The task is to find, among 8 crystals of space group Pa-3, one with a minimum direct gap of 5.4 eV within 0.2 eV. The minimum direct gap is calculated with PBE in CP2K, candidate by candidate. The crystal structures were relaxed beforehand with PBEsol. The candidates and their known mean atomic masses are listed below.

| candidate | mean atomic mass (u) |
|---|---|
| ScHO2 | 19.49 |
| InHO2 | 36.96 |
| MgN2O6 | 16.48 |
| ZnN2O6 | 21.04 |
| PtAs2 | 114.97 |
| SnO2 | 50.24 |
| AlHO2 | 15.00 |
| LuHO2 | 51.99 |

Earlier results show that for crystals of space group Pa-3 the mean atomic mass and the minimum direct gap mostly move in opposite directions: a higher mean atomic mass, a smaller minimum direct gap. The choice follows this rule.

Run 1, ScHO2: 4.1 eV.

This is too low, so next is a crystal with a lower mean atomic mass: AlHO2, with 15.00 u. It gives 5.5 eV.

This crystal fits the target within tolerance, so the search stops here.